Task: find which of 11 crystals that contain copper has an effective hole mass of 0.34 mₑ, within 0.02 mₑ. The effective hole mass is calculated for one candidate at a time with PBEsol in the unnamed code. The following minimum direct gaps come from earlier calculations on the candidates.

| candidate | minimum direct gap (eV) |
|---|---|
| GaCu2BiSe4 (I-4) | 0.972 |
| MgCu2SiSe2S2 (Fmm2) | 1.205 |
| Cu2S (Pn-3m) | 1.337 |
| Li2CuPS4 (I-4) | 2.059 |
| AlInCu2SeS3 (P1) | 0.622 |
| Cu2B2SeS3 (C2) | 1.454 |
| GaCuSiSe4 (I-4) | 1.423 |
| GaCuTe2 (I-42d) | 0.341 |
| LiCuO (Cmme) | 1.219 |
| Be2InCuS4 (I-42m) | 1.632 |
| Cu2O (Pn-3m) | 0.560 |

Within crystals that contain copper, candidates with a larger minimum direct gap have mostly shown a larger effective hole mass in earlier results, which directs the selection.

Starting with Cu2B2SeS3, the result is 0.44 mₑ. Next, with a smaller minimum direct gap: LiCuO (1.219 eV), giving 0.75 mₑ. Against the rule of thumb, LiCuO moved the result away from the target. Minimum direct gap alone does not decide, and the search goes on. Since the value is too high, the next candidate is Cu2O, whose minimum direct gap is smaller (0.560 eV). Result: 0.33 mₑ. With this crystal the target 0.34 mₑ is met, and the search ends after three runs.